The search covers 8 films with (001) faces that contain oxygen, of which one with an electron affinity of 3.75 eV, to within 0.09 eV, is required. Each candidate is calculated individually with RPBE in SIESTA 5.4.2. The geometries were not optimised in this step, having previously been relaxed with PBEsol. The candidates, together with their band gaps from earlier calculations, are listed below.

| candidate | crystal structure | film | band gap (eV) |
|---|---|---|---|
| ZrO2(001) | P2_1/c | 5.2 Å | 3.976 |
| KBrO4(001) | I4_1/a | 13.0 Å | 3.213 |
| ZrHfO4(001) | P2/c | 5.3 Å | 3.763 |
| Mg4ZnO5(001) | Immm | 22.4 Å | 2.058 |
| GeSnO4(001) | P2_1/c | 4.9 Å | 1.095 |
| HfO2(001) | rutile | 9.6 Å | 4.113 |
| LiAlO2(001) | P4_12_12 | 7.8 Å | 3.922 |
| YNbO4(001) | P2/c | 7.9 Å | 3.547 |

The choice is guided by a trend in earlier results for films with (001) faces that contain oxygen: those with a larger band gap mostly show a smaller electron affinity.

The search begins with LiAlO2(001), whose electron affinity is calculated to be 2.27 eV. This result is too low, so a crystal with a smaller band gap is taken next: KBrO4(001), with a band gap of 3.213 eV. It gives 3.96 eV. A straight line through the preceding two results meets the target at a band gap of approximately 3.301 eV. The candidate closest to this is YNbO4(001), with 3.547 eV, and it yields 3.25 eV. On the basis of the results obtained so far and the criterion that guided the search, the desired crystal would be expected to have a band gap between 3.213 eV and 3.547 eV. None of the remaining candidates falls within this interval, and the search therefore ends without a match. The closest result was that of KBrO4(001), at 3.96 eV.